Screening crystals of space group Pmma that contain oxygen for a given band gap

The aim is to find, among 12 crystals of space group Pmma that contain oxygen, one whose band gap equals 2.00 eV within 0.10 eV. Candidates are calculated one at a time with PBEsol, using Quantum ESPRESSO 7.5.

Earlier calculations provide the formation energy of each candidate, listed as follows.

| candidate | formation energy (eV/atom) |
|---|---|
| ZrGeO4 | -2.54 |
| LaTiNO2 | -2.80 |
| KNaNb2O6 | -2.58 |
| BaSrRu2O6 | -1.85 |
| LaHfNO2 | -2.83 |
| TiWO4 | -2.47 |
| TaNbB2O8 | -2.75 |
| LaZrNO2 | -2.73 |
| TiTaO4 | -2.81 |
| Sr6GeSnO2 | -1.52 |
| LaYAl2O6 | -3.40 |
| NbVO4 | -2.47 |

Earlier results for crystals of space group Pmma that contain oxygen link a higher formation energy to a smaller band gap in most cases, and the candidates are chosen accordingly.

1. We start with TiTaO4, which gives 0.00 eV.
2. This is below the target, so a crystal with a lower formation energy is next: LaYAl2O6, with -3.40 eV/atom. It gives 3.95 eV.
3. This is above the target, so a crystal with a higher formation energy is next: LaHfNO2, with -2.83 eV/atom. It gives 1.27 eV.

No untried candidate has a formation energy in the interval from -3.40 eV/atom to -2.83 eV/atom, which is where the results and the search rule locate the wanted crystal. The search therefore stops here. The nearest result was that of LaHfNO2, 1.27 eV.